Which strain along [010] under uniaxial stress brings the volume per atom of Zn4TeSe3 (Cm) to 25.243 Å³, within 0.020 Å³? Calculations with PBE in VASP 6.6.1 can answer this. Calculations can only be run at the following settings: 0, +1, +2 and +3 %.

At 0 %, the calculation gives 25.026 Å³. Because stretching a crystal usually gives it more volume, and the current value is too low, the appropriate next step is +2 %. The run there gives 25.238 Å³. With the result inside the tolerance, the search stops at this point.